The task is to find, among 14 crystals of three elements, a crystal with an electronic permittivity of 2.54 within 0.20. We calculate one candidate after another with PBE, using VASP 6.6.1. The table below lists the band gap for each candidate, taken from earlier calculations.

| candidate | band gap (eV) |
|---|---|
| Na3LiF4 (Pm-3m) | 6.4 |
| Mg2ZnS3 (P-3m1) | 1.6 |
| BaZrO3 (cubic perovskite) | 3.2 |
| CsK3Cl4 (Pm-3m) | 4.6 |
| MgGeO3 (R32) | 2.7 |
| GeSnC14 (P-4m2) | 1.7 |
| Sr2TiO4 (I4/mmm) | 2.0 |
| Al5GaP6 (P3m1) | 1.6 |
| Mg3PbF8 (Pm-3m) | 4.2 |
| SiSb2O7 (P6_3/m) | 1.8 |
| LaBiS3 (P3m1) | 1.6 |
| Rb2TeI6 (Fm-3m) | 1.3 |
| AlB3N4 (P-43m) | 3.6 |
| AlB2N3 (Imm2) | 3.1 |

To choose the next candidate, I rely on earlier results for crystals of three elements: those with a larger band gap mostly have a lower electronic permittivity.

Our first calculation treats Sr2TiO4 and gives an electronic permittivity of 5.00. Because the result is too high, we move to a larger band gap and choose AlB3N4 (3.6 eV). Its result is 4.70. With the result above the target, we turn to a larger band gap. The candidate Mg3PbF8 has a band gap of 4.2 eV and gives 2.50. That is close enough to 2.54, and the search ends with this crystal.